The change in volume per atom of PtS (P4_2/mmc) as a function of pressure

At which pressure does the change in volume per atom of PtS (P4_2/mmc) come to -3.652 %, within 0.200 %? We answer this with TPSS calculations in VASP 6.6.1. Runs are available at 2.5, 5, 7.5 and 10 GPa and at no other setting.

A first calculation at 2.5 GPa gives -1.939 %. With the first run at an end setting already too high, the search continues in the one direction left open. It tries 7.5 GPa and obtains -5.366 %.

From the last two runs, a linear estimate puts the target at about 5.0 GPa. The run at 5 GPa, the nearest available setting, returns -3.723 %. With this the search reaches -3.652 % within the tolerance and stops.